**Finding the biaxial strain in the (0001) plane that gives SiC (R3m) a chosen mean nearest-neighbour distance**

We want to find the biaxial strain in the (0001) plane at which SiC (R3m) has a mean nearest-neighbour distance of 1.872 Å, give or take 0.001 Å. To get there we run PBEsol calculations in VASP. The list of possible settings is short: -1, 0, +1 and +2 %. Nothing outside that list can be run.

We begin at +1 %, which gives 1.894 Å. The result is too high. It helps to recall that stretching a crystal usually moves its atoms apart. Following that, we try 0 %, which gives 1.886 Å. Putting a straight line through the last two results puts the target at roughly -1.7 %. The closest setting is -1 %, and there we get 1.872 Å. That is within the tolerance, and the search stops after three runs.